Locating a wanted minimum direct gap among crystals of two elements

This section searches 14 crystals of two elements for one whose minimum direct gap is 4.98 eV, within 0.20 eV. Each candidate is calculated in turn with B3LYP in Quantum ESPRESSO. The crystal structures had been relaxed with PBEsol before these calculations. For every candidate, the mean atomic mass is known in advance. The values are as follows.

<table>
<tr><th>candidate</th><th>structure</th><th>mean atomic mass (u)</th></tr>
<tr><td>TiO2</td><td>I4_1/amd</td><td>26.62</td></tr>
<tr><td>CuCl</td><td>zinc blende</td><td>49.50</td></tr>
<tr><td>ZnO</td><td>zinc blende</td><td>40.69</td></tr>
<tr><td>SiC</td><td>wurtzite</td><td>20.05</td></tr>
<tr><td>MgO</td><td>zinc blende</td><td>20.15</td></tr>
<tr><td>MgS</td><td>wurtzite</td><td>28.18</td></tr>
<tr><td>MgO</td><td>rock salt</td><td>20.15</td></tr>
<tr><td>SiO2</td><td>P3_121</td><td>20.03</td></tr>
<tr><td>TiO2</td><td>P3_121</td><td>26.62</td></tr>
<tr><td>Si3N4</td><td>I-43d</td><td>20.04</td></tr>
<tr><td>CdO</td><td>zinc blende</td><td>64.20</td></tr>
<tr><td>ZrO2</td><td>P4_2/nmc</td><td>41.07</td></tr>
<tr><td>BeCl2</td><td>P3_121</td><td>26.64</td></tr>
<tr><td>ZrO2</td><td>P2_1/c</td><td>41.07</td></tr>
</table>

Since earlier results for crystals of two elements show that those with a higher mean atomic mass mostly have a smaller minimum direct gap, the mean atomic mass of each candidate offered a guide to where its minimum direct gap would lie.

1. The first candidate is MgO (rock salt), and its minimum direct gap comes out as 6.92 eV.
2. This is above the target, and MgS is chosen next for its higher mean atomic mass of 28.18 u. It yields 4.99 eV.

The search ends here, as this crystal is the one that was looked for.